**Screening crystals of three elements for a target density of states near the Fermi level**

This section searches 12 crystals of three elements for one with a density of states near the Fermi level of 0.39 states/eV per atom, within 0.02 states/eV per atom, calculating one candidate at a time with r2SCAN in the unnamed plane-wave code. Before these calculations, all structures had been relaxed with rVV10. Below, each candidate appears with its known mean atomic mass.

| candidate | mean atomic mass (u) |
|---|---|
| ReMoTe4 (P-6m2) | 132 |
| WSnTe4 (P3m1) | 135 |
| Al2PN (P-3m1) | 25 |
| GeSb2S4 (R-3m) | 63 |
| TaWS4 (P-6m2) | 82 |
| ReMoSe4 (P-6m2) | 100 |
| IrOsTe4 (P2/m) | 149 |
| ReMoS4 (P-6m2) | 68 |
| CuGeO2 (P4/nmm) | 42 |
| SiSI2 (C2/m) | 78 |
| VSnTe4 (P2/m) | 113 |
| ScVBr6 (P-31m) | 72 |

In earlier results for crystals of three elements, those with a higher mean atomic mass were mostly the ones with a higher density of states near the Fermi level. This is used to pick the next candidate.

1. Starting with ReMoS4, the calculation gives 0.63 states/eV per atom.
2. With the value above the target, Al2PN is tried next for its lower mean atomic mass of 25 u. The result is 0.20 states/eV per atom.
3. The last two results, joined by a straight line, point to a mean atomic mass of about 44 u. Taking CuGeO2 (42 u), the closest remaining, gives 0.26 states/eV per atom.
4. This is too low, so a crystal with a higher mean atomic mass comes next: GeSb2S4, whose mean atomic mass is 63 u. It gives 0.39 states/eV per atom.

This is the crystal that was looked for, and the search ends here.